I am looking for a crystal among 15 crystals that contain palladium whose density of states near the Fermi level is 0.25 states/eV per atom, give or take 0.02 states/eV per atom. Each candidate is calculated separately with r2SCAN+rVV10 in VASP. The geometries come from an earlier relaxation with PBE+D3(BJ). The table below gives the known mean atomic mass of each candidate.

| candidate | mean atomic mass (u) |
|---|---|
| TiPdMoSe6 (Cm) | 80.5 |
| Pd3TeSe5 (P3m1) | 93.5 |
| Ta2PdSe2S4 (Cm) | 83.8 |
| PdAsSe (Immm) | 86.8 |
| PdPtTe2Se2 (Pm) | 119.1 |
| Pd2Te2SeS (P3m1) | 96.5 |
| PdPtTe2 (C2/m) | 139.2 |
| TiPd2Te4Se2 (P3m1) | 103.2 |
| PdS2 (CdI2 type) | 56.8 |
| ZrPdWS6 (Cm) | 63.8 |
| HfPd2Te4Se2 (P3m1) | 117.7 |
| PdPtS2 (C2/m) | 91.4 |
| Ta2PdSe4S2 (Cm) | 94.3 |
| TaNbPdS6 (Cm) | 63.6 |
| PdAs2 (I4/mmm) | 85.4 |

My choice follows a trend from earlier results for crystals that contain palladium: a higher mean atomic mass mostly means a higher density of states near the Fermi level.

The first calculation, for Pd3TeSe5, gives a density of states near the Fermi level of 0.41 states/eV per atom. That is too high, so the next candidate should have a lower mean atomic mass. I chose ZrPdWS6, whose mean atomic mass is 63.8 u. It gives 0.18 states/eV per atom. The straight line through the last two results meets the target near a mean atomic mass of 72.8 u, so I ran TiPdMoSe6, whose mean atomic mass of 80.5 u is the closest left. It gives 0.24 states/eV per atom. That is within tolerance of the target, so this is the crystal the search was for.